Using the unnamed code and PBE, we search for the biaxial strain in the (001) plane at which ZrCuSi2 (P4/nmm) reaches a maximum zone-centre phonon frequency without LO shift of 356 cm⁻¹ within 1 cm⁻¹. Calculations are available only at the following settings: -3, -2, -1 and 0 %.

The first run, at 0 %, gives 349 cm⁻¹. Since the opening run sat at an end of the available settings and fell short of the target, the search can move in one direction only. The next candidate is −2 %, which yields 362 cm⁻¹. A straight line through the last two runs reaches the target at about −1.1 %. The nearest available setting is −1 %, which gives 356 cm⁻¹. Here the result meets the target within the tolerance, and the search is complete after three runs.